This page records a search for the strain along [0001] under uniaxial stress at which the band gap of Mg2SiO4 (P-3m1) comes to 6.535 eV, with a tolerance of 0.010 eV. All runs use HSE06@PBE in GPAW. For the structures, we used geometries relaxed with PBEsol. Only the settings -1, 0, +1 and +2 % are available for runs.

At 0 %, the first value obtained is 6.599 eV. That is too high, and a single run does not show which way to go, so a second run is made at +1 %. It gives 6.533 eV. That is close enough to the target of 6.535 eV, and the search stops after two runs. Interpolated between the runs, the setting for exactly 6.535 eV is about +0.97 %.